The aim is to find the pressure at which the change in volume per atom of Ge2C3 (R3m) reaches -2.2 %, within 0.2 %. This is determined by calculations with rVV10 in the unnamed plane-wave code. The set of admissible settings is restricted to 2, 4, 6 and 8 GPa.

A first calculation is carried out at 6 GPa. It gives -5.8 %. As the value is too low and its dependence on the setting is not yet known, the next run is made at 2 GPa, with the result -2.3 %. This is sufficiently close to -2.2 %, and the search concludes at this point.